### Search over pressure for a chosen minimum direct gap of SrAs2O6 (P-31m)

I want to know at which pressure the minimum direct gap of SrAs2O6 (P-31m) reaches 4.4 eV, within 0.1 eV. I answer this with LDA calculations in VASP 6.6.1. The available runs cover 0, 2, 4 and 8 GPa and nothing in between.

The run at 0 GPa comes out at 4.0 eV. My first run used a setting at one end of the available range, and the value came out too low. That left only the settings on one side. I ran 2 GPa next, and it gave 4.1 eV. The linear estimate from the last two points is 8.0 GPa. I take 8 GPa as the nearest available setting. It gives 4.4 eV. This result meets the target within the tolerance, and three runs were enough.